The task: find one of 12 crystals of space group Cc whose maximum zone-centre phonon frequency without LO shift is 941 cm⁻¹, within 40 cm⁻¹. We calculate candidates one by one with PBE in the unnamed plane-wave code.

For each candidate, earlier calculations provide the mean nearest-neighbour distance. We list these values below.

| candidate | mean nearest-neighbour distance (Å) |
|---|---|
| GaCuSiO4 | 1.709 |
| BiPO5 | 1.614 |
| Cs3La3Si2Cl4 | 3.072 |
| SbPO5 | 1.670 |
| Ga2S3 | 2.271 |
| AsPO5 | 1.588 |
| In2S3 | 2.463 |
| BaPI | 2.874 |
| W2CO | 2.164 |
| Li2VO3 | 1.966 |
| BaSrIn2O5 | 2.212 |
| Al2S3 | 2.238 |

Earlier data on crystals of space group Cc show a trend. Those with a larger mean nearest-neighbour distance mostly have a lower maximum zone-centre phonon frequency without LO shift. We let this trend guide the search.

1. SbPO5 goes first. It gives 1288 cm⁻¹.
2. Above the target. Next comes W2CO, with a larger mean nearest-neighbour distance of 2.164 Å. It gives 742 cm⁻¹.
3. Fit a straight line to the last two results. The target sits at a mean nearest-neighbour distance of about 1.984 Å. Li2VO3, with 1.966 Å, is the best match left and yields 596 cm⁻¹.
4. Li2VO3 breaks the rule of thumb. Its result moves away from the target. The mean nearest-neighbour distance alone does not decide. We continue. We need a higher value, so we move to a smaller mean nearest-neighbour distance. GaCuSiO4 has 1.709 Å and gives 952 cm⁻¹.

That matches the target of 941 cm⁻¹, and we stop here after four runs.